# Searching crystals of space group P-42_1m for a target minimum direct gap

Calculations with r2SCAN in the unnamed code, made for one candidate at a time, are to find which of 12 crystals of space group P-42_1m has a minimum direct gap of 1.435 eV, within 0.100 eV. Earlier calculations give the formation energy of each candidate, as listed below.

\begin{tabular}{lr}
\hline
candidate & formation energy (eV/atom) \\
\hline
Ti2Sn3O10 & -2.43 \\
La2Si3N4O3 & -2.32 \\
AlGaTeO6 & -2.02 \\
RuWO4 & -1.77 \\
MgTaNbO6 & -3.05 \\
HfSnO4 & -2.79 \\
Lu2Si3N4O3 & -2.29 \\
SnSiO4 & -2.26 \\
ZrHfO4 & -3.72 \\
GeSnO4 & -1.80 \\
BaSe3 & -1.24 \\
WO3 & -2.31 \\
\hline
\end{tabular}

For crystals of space group P-42_1m, previous results indicate that the minimum direct gap is mostly smaller where the formation energy is higher. The search uses this to select candidates.

1. The calculation for the first candidate, AlGaTeO6, yields 2.456 eV.
2. The value exceeds the target, so the search moves to a higher formation energy, taking BaSe3 (-1.24 eV/atom). Its result is 1.404 eV.

This crystal is therefore the one sought, and the search ends.